# Setting the volume per atom of FeNiB (Ima2) by varying the biaxial strain in the (001) plane

For FeNiB (Ima2), we look for the biaxial strain in the (001) plane that brings the volume per atom to 9.014 Å³, within 0.020 Å³. The runs are done with PET-OMat-S in UPET. Runs can only be done at 0, +1.2, +2.4 and +3.6 %. Nothing in between is available.

At 0 %, the first calculation yields 8.916 Å³. So far the result is too low. It is known that stretching a crystal usually gives it more volume. This points to +1.2 % as the next setting, and it gives 9.023 Å³. This meets the tolerance, which ends the search after two runs. An exact value of 9.014 Å³ would lie at about +1.10 %, by interpolation between runs.